### Adjustment of biaxial strain in its plane to meet a maximum zone-centre phonon frequency without LO shift specification for WTeSe (single layer)

To find the biaxial strain in its plane that brings the maximum zone-centre phonon frequency without LO shift of WTeSe (single layer) to 268.8 cm⁻¹ (within 0.6 cm⁻¹), a series of PBE calculations was run in the unnamed plane-wave code. Only the following settings can be checked: -2, -1, 0, +1 and +2 %.

Starting at +1 % yields 270.5 cm⁻¹.

Too high. With only one point the direction is unclear, so +2 % was tried next, giving 267.4 cm⁻¹.

Since the results for +1 % and +2 % enclose the target of 268.8 cm⁻¹ and both lie outside the tolerance, no available setting works. Of the two, +2 % is closer, giving 267.4 cm⁻¹. A straight line between them meets the target near +1.5 %.